There are 13 crystals of space group R3. We need one with a band gap of 1.243 eV within 0.100 eV. Each candidate is run separately with AM05 in VASP. Volume per atom for each candidate, known from earlier calculations:

| candidate | volume per atom (Å³) |
|---|---|
| NaNb2AgO6 | 12.04 |
| Li2TaNbO6 | 10.71 |
| NaLiVBiO6 | 12.52 |
| SrSiSb | 29.31 |
| Ru4GeSn3 | 16.11 |
| ScAlGa2O6 | 9.92 |
| NaNb2CuO6 | 11.38 |
| NaLiNb2O6 | 11.45 |
| AlGa2InO6 | 10.16 |
| SrSiP | 22.86 |
| Li2VBiO6 | 11.20 |
| Li7TaO6 | 9.30 |
| YAlIn2O6 | 12.03 |

Guide for the choice: among crystals of space group R3, a larger volume per atom has mostly come with a smaller band gap in earlier results.

We start with Li2TaNbO6. Result: 3.396 eV.

Too high, so we look for a larger volume per atom. Ru4GeSn3 has 16.11 Å³. It gives 0.000 eV.

Linear estimate from the last two results: volume per atom near 14.13 Å³. Closest remaining candidate: NaLiVBiO6, at 12.52 Å³. Result: 1.289 eV.

This is the crystal that was looked for. The search ends after three runs.